# Screening crystals that contain nitrogen by elastic constant C11

One at a time, 11 crystals that contain nitrogen are calculated with PBEsol in GPAW 26.7.0 until one reaches an elastic constant C11 of 219.46 GPa, within 10.00 GPa. The formation energy of every candidate is known from earlier calculations:

```
candidate  structure  formation energy (eV/atom)
MgSnN2          R-3m                     -0.4161
MgGeN2         I-42d                     -0.6472
LaN        rock salt                     -1.3659
Al3PN2         I-4m2                     -0.9187
Si3N4         P6_3/m                     -1.1729
YN         rock salt                     -1.8699
ZrNb3N4        P-6m2                     -1.4812
Al3AsPN         P3m1                     -0.4766
Ge3N4         P6_3/m                     -0.1418
In2PN          P-4m2                      0.0331
InN         wurtzite                     -0.0120
```

Within crystals that contain nitrogen, earlier results indicate that the elastic constant C11 is mostly lower where the formation energy is higher. This guides which candidate comes next.

For Si3N4, the first candidate, the elastic constant C11 comes out as 404.64 GPa. A higher formation energy should lower the result, so Ge3N4 (-0.1418 eV/atom) follows and gives 297.25 GPa. Above the target. Next is In2PN, whose formation energy is higher at 0.0331 eV/atom, giving 153.28 GPa. Drawing a straight line through the two latest points gives a formation energy near -0.0473 eV/atom, so InN (-0.0120 eV/atom) is next. It gives 216.80 GPa. This is the crystal the search was looking for.